### Tuning the minimum direct gap of Mg3BN3 (P4/mmm) through the biaxial strain in the (001) plane

The aim is to find the biaxial strain in the (001) plane at which Mg3BN3 (P4/mmm) has a minimum direct gap of 1.672 eV, to within 0.010 eV. The runs use TASK in VASP. The structures come from an earlier relaxation with HSE06. The available settings are -2, -1, 0, +1 and +2 %, and no others.

A first run at +2 % comes out at 1.608 eV.
Too low on the first run, at the edge of the range. Only one direction is left to search. With +1 %, the result is 1.675 eV.
Good enough. The search is finished.